The density of states near the Fermi level is calculated with PBE in CP2K 2026.2 for one candidate at a time, until one of 15 crystals that contain ruthenium gives 0.35 states/eV per atom within 0.03 states/eV per atom. The calculations were based on structures previously relaxed with PBEsol.

Each candidate is listed below together with its known mean atomic mass.

```json
[
  {"candidate": "CaRu2PbO6", "structure": "R3m", "mean atomic mass (u)": 54.54},
  {"candidate": "Cu3Ru", "structure": "P-6m2", "mean atomic mass (u)": 72.93},
  {"candidate": "AlRu2Mo", "structure": "Heusler", "mean atomic mass (u)": 81.27},
  {"candidate": "AlGaNiRu", "structure": "P4mm", "mean atomic mass (u)": 64.12},
  {"candidate": "NiRu3", "structure": "Pmmm", "mean atomic mass (u)": 90.48},
  {"candidate": "Ru3Sb4", "structure": "C2/m", "mean atomic mass (u)": 112.89},
  {"candidate": "NiIrRuGe", "structure": "P4mm", "mean atomic mass (u)": 106.15},
  {"candidate": "Al4CuRu", "structure": "R-3m", "mean atomic mass (u)": 45.42},
  {"candidate": "PdRuSi2", "structure": "P4/mmm", "mean atomic mass (u)": 65.91},
  {"candidate": "Ag3Ru3Mo2", "structure": "Amm2", "mean atomic mass (u)": 102.34},
  {"candidate": "YRu2Si2", "structure": "I4/mmm", "mean atomic mass (u)": 69.44},
  {"candidate": "CoRuSiGe", "structure": "Pmn2_1", "mean atomic mass (u)": 65.18},
  {"candidate": "PtRuSiGe", "structure": "P4mm", "mean atomic mass (u)": 99.22},
  {"candidate": "La2AlRuO6", "structure": "R-3", "mean atomic mass (u)": 50.19},
  {"candidate": "Ta2Co3RhRu2", "structure": "C2/m", "mean atomic mass (u)": 105.47}
]
```

For crystals that contain ruthenium, earlier calculations indicate that the density of states near the Fermi level is mostly higher where the mean atomic mass is higher. Candidates are selected with this in mind. A density of states near the Fermi level of 1.45 states/eV per atom is obtained for NiIrRuGe, the first candidate. This is too high, so a crystal with a lower mean atomic mass is taken next: Al4CuRu, with 45.42 u. It gives 0.37 states/eV per atom. This matches 0.35 states/eV per atom within the tolerance, so the search is concluded with this crystal.